I want to find, among 14 crystals of two elements, one with a minimum direct gap of 3.42 eV, within 0.10 eV. I compute the candidates one after another with LDA in GPAW 26.7.0 with local orbitals. The crystal structures were relaxed beforehand with PBE+D3(BJ). For every candidate I already have the mean atomic mass:

```
candidate,mean atomic mass (u)
As2Se3 (C2/m),77.35
HC (P-3m1),6.51
CdCl2 (fluorite),61.10
MoS2 (P6_3/mmc),53.36
GaSe (P-6m2),74.35
CdCl2 (P-4m2),61.10
TeF4 (P2_12_12_1),40.72
ZrBr4 (P2/c),82.17
InSe (P6_3/mmc),96.90
ZrCl4 (P2/c),46.60
WS3 (P-42_1m),70.00
GaS (P6_3/mmc),50.89
As2S3 (P-1),49.20
SeF4 (P2_12_12_1),30.99
```

In earlier results for crystals of two elements, the ones with a higher mean atomic mass have mostly shown a smaller minimum direct gap. This guides which candidate I try next.

I start with MoS2. Its minimum direct gap comes out as 1.69 eV. With the result below the target, I go to a lower mean atomic mass and calculate HC (6.51 u). It gives 3.64 eV. Since the result exceeds the target, I choose SeF4, with a higher mean atomic mass of 30.99 u. It yields 3.99 eV. For SeF4, the value went the wrong way, contrary to the rule of thumb, so the mean atomic mass does not decide everything. I go on. With the result above the target, I go to a higher mean atomic mass and calculate TeF4 (40.72 u). It gives 3.74 eV. A straight line through the last two results puts the target at a mean atomic mass of about 53.17 u. Among the remaining candidates, GaS comes nearest (50.89 u). It gives 1.41 eV. I estimate with a straight line through the last two results that the target lies at a mean atomic mass of about 42.12 u. The nearest remaining candidate, ZrCl4 (46.60 u), gives 3.39 eV. At 3.39 eV, ZrCl4 meets the target of 3.42 eV. I needed six runs.